The question here is which of 11 crystals of space group Cm has a minimum direct gap of 3.69 eV, within 0.10 eV. The minimum direct gap is calculated with PBEsol in Quantum ESPRESSO, one candidate at a time. The crystal structures had been relaxed beforehand with r2SCAN. The following table gives the known mean atomic mass for every candidate.

| candidate | mean atomic mass (u) |
|---|---|
| HgPb3Se2S2 | 130.5 |
| Zn2CdHgS4 | 71.5 |
| YScAl2N4 | 30.5 |
| ScAl3N4 | 22.7 |
| V2O5 | 26.0 |
| Nb2O5 | 38.0 |
| Sc2Ge2Te3S2 | 75.8 |
| ScGaIn2N4 | 50.0 |
| Ta2O5 | 63.1 |
| Cd2TeSe | 107.8 |
| Cd3HgSe2S2 | 95.0 |

Since earlier results for crystals of space group Cm show that a higher mean atomic mass mostly goes with a smaller minimum direct gap, this trend serves as a guide in the search. Starting with V2O5, we obtain 1.48 eV. The value lies below the target, so the next candidate should have a lower mean atomic mass. We choose ScAl3N4 (22.7 u) and obtain 3.66 eV. This is the crystal we wanted, and the search ended after two runs.